# Finding the biaxial strain in the (001) plane that gives TaNbO5 (P2/m) a desired band gap

At which biaxial strain in the (001) plane does the band gap of TaNbO5 (P2/m) come to 1.793 eV, within 0.003 eV? We settle this by calculations with PBEsol in VASP. Calculations are available only at the following settings: -1.5, -0.75, 0, +0.75 and +1.5 %.

At 0 %, the first run gives 1.800 eV.

The value is too high, and the direction to move is not yet known, so a second run follows at +1.5 %. It yields 1.782 eV.

A straight line through the last two runs reaches the target at about +0.58 %. The nearest available setting is +0.75 %, which gives 1.792 eV.

That is close enough to the target of 1.793 eV, and the search stops.